# Finding the biaxial strain in the (001) plane that gives Fe2Co3Ni3 (P-4m2) a target density

We determine the biaxial strain in the (001) plane at which the density of Fe2Co3Ni3 (P-4m2) reaches 9.181 g/cm³ within 0.009 g/cm³, using PBEsol calculations in Quantum ESPRESSO. Runs are available at -2.4, -1.6, -0.8 and 0 % and at no intermediate values.

A first calculation at -2.4 % returns 9.307 g/cm³.

Physical reasoning sets the next step: stretching a crystal usually lowers its density. As the value is too high, the search continues at -1.6 % and obtains 9.242 g/cm³.

From a straight line through the two latest results, the target lies near -0.85 %. We use -0.8 %, the closest setting, and obtain 9.179 g/cm³.

This value is within the tolerance, and the search stops here after three runs.